Searching films with (110) faces that contain antimony for a chosen surface energy

Among 14 films with (110) faces that contain antimony, we search for one whose surface energy equals 1.204 J/m² to within 0.040 J/m². Each candidate is calculated in turn with PBEsol in VASP.

Each candidate's mean nearest-neighbour distance is known from earlier calculations. These values are shown below.

| candidate | crystal structure | film | mean nearest-neighbour distance (Å) |
|---|---|---|---|
| InSb(110) | zinc blende | 9.2 Å | 2.8137 |
| GaSb(110) | zinc blende | 6.5 Å | 2.6466 |
| ZnSnSb2(110) | I-42d | 8.9 Å | 2.6694 |
| MnPtSb(110) | half-Heusler | 6.5 Å | 2.6032 |
| MnNiSb(110) | half-Heusler | 6.2 Å | 2.4710 |
| LaGaSb2(110) | C222_1 | 8.5 Å | 2.8521 |
| DyNiSb(110) | half-Heusler | 4.4 Å | 2.5310 |
| BSb(110) | zinc blende | 7.4 Å | 2.2268 |
| LiMgSb(110) | half-Heusler | 20.1 Å | 2.7117 |
| Ba2AgSb(110) | Heusler | 5.8 Å | 3.3684 |
| TaMo2SbN2(110) | P4mm | 8.7 Å | 2.1830 |
| AlSb(110) | zinc blende | 19.6 Å | 2.6625 |
| GeSnSb2(110) | I-42d | 8.6 Å | 2.8340 |
| Ti3Sn2Sb2(110) | C2/m | 8.0 Å | 2.7421 |

The choice of candidates is guided by earlier results for films with (110) faces that contain antimony, in which a larger mean nearest-neighbour distance usually came with a lower surface energy. For MnNiSb(110), the first candidate, the calculated surface energy is 1.441 J/m². Since the value is too high, we move to a crystal with a larger mean nearest-neighbour distance, namely GaSb(110) at 2.6466 Å. Its result is 0.589 J/m². Fitting a straight line to the last two results places the target at a mean nearest-neighbour distance of about 2.5198 Å. Among those left, DyNiSb(110) with 2.5310 Å comes closest, and the calculation returns 1.179 J/m². This crystal is therefore the one being looked for, and the search stops.